### Si (diamond): finding the share of Si replaced by Ge that gives the wanted transverse speed of sound

For Si (diamond), at which share of Si replaced by Ge does the transverse speed of sound come to 3.18 km/s within 0.06 km/s? This is settled by PBEsol calculations in GPAW 26.7.0. The set-up allows 0, 12.5, 62.5, 87.5 and 100 % only, so any answer has to come from one of these.

Starting at 0 %, the result is 5.14 km/s. Value too high on the first run, at the limit of the range. With only one side left to try, 62.5 % is the obvious next step. It returns 3.57 km/s. On a straight line through the last two results, the target would lie at about 78 %. The nearest setting to hand is 87.5 %. It gives 3.16 km/s. That is within the tolerance of the target, so the search stops here after three runs.